Which pressure gives LaAgSb2 (P4/nmm) a lattice parameter c of 10.13 Å, within 0.03 Å? Runs with PBEsol in VASP 6.6.1 are carried out until this is settled. Calculations can be carried out only at the following settings: 0, 2, 4 and 8 GPa.

The first run, at 0 GPa, gives 10.65 Å.

The value obtained so far is too high. Since pressure usually shortens the lattice parameters, the next run uses 2 GPa, which gives 10.50 Å.

The last two runs suggest, by a linear estimate, a setting of about 6.9 GPa. The closest one available is 8 GPa, and it yields 10.13 Å.

With this value the target of 10.13 Å is met within the tolerance, and the search is finished.

The table below lists all runs described above, in the order in which they were carried out.

| pressure (GPa) | c (Å) |
|---|---|
| 0 | 10.65 |
| 2 | 10.50 |
| 8 | 10.13 |